So we have 9 crystals that contain selenium to pick from. Target Fermi velocity: 1.43 ×10⁵ m/s, tolerance 0.05 ×10⁵ m/s. Calculations are LDA in the unnamed code, one crystal at a time.

Earlier calculations gave the volume per atom for every candidate. The table lists them.

| candidate | structure | volume per atom (Å³) |
|---|---|---|
| MnSe | rock salt | 16.8 |
| CsTiSeO | Pmm2 | 24.8 |
| Fe2SeS | P-6m2 | 12.4 |
| RbTiSeS | Pmm2 | 29.6 |
| KTiSeS | Pmm2 | 28.2 |
| CsTiTeSe | Pmm2 | 37.5 |
| Cr2SeO | P-4m2 | 14.7 |
| CsTiSeS | Pmm2 | 31.1 |
| Mn2SeO | I-4m2 | 12.2 |

Earlier results on crystals that contain selenium tell us something. Volumes per atom and Fermi velocities mostly move in opposite directions there. A larger volume per atom points to a lower Fermi velocity. That guides the search.

The first run is CsTiTeSe, and it gives 1.29 ×10⁵ m/s.

Below target. Next is CsTiSeS, whose volume per atom is smaller, at 31.1 Å³. We get 1.42 ×10⁵ m/s.

That is close enough to 1.43 ×10⁵ m/s. We are done after two runs.